### Searching crystals that contain gallium for a given minimum direct gap

The question was which of 12 crystals that contain gallium has a minimum direct gap of 4.335 eV, within 0.100 eV. I calculated the minimum direct gap one candidate at a time with PBE+D3(BJ) in GPAW. All structures had been relaxed beforehand with PBE. The mean atomic mass was already known for every candidate, as listed below.

```
candidate   structure  mean atomic mass (u)
AlGaO3           C2/m                    29
AlGaInP3         Imm2                    51
GaAgO2       P6_3/mmc                    52
AlGa5N6            R3                    38
Al2Ga3InN6       P3m1                    38
LuGa3O6            Cm                    48
GaSbTe3            Cc                   115
Ga3InO6            Cm                    42
AlGa3As3P          Cm                    61
GaInP2            R3m                    62
GaAlN2         Pmn2_1                    31
AlGaN2O8           C2                    21
```

The guide here was a trend from earlier results for crystals that contain gallium, in which a higher mean atomic mass mostly comes with a smaller minimum direct gap.

The first candidate was AlGaO3, and its minimum direct gap came out as 3.091 eV. Since the result was too low, I moved to a crystal with a lower mean atomic mass, AlGaN2O8 (21 u), and got 4.280 eV. That puts it within the tolerance, so I stopped the search with this crystal.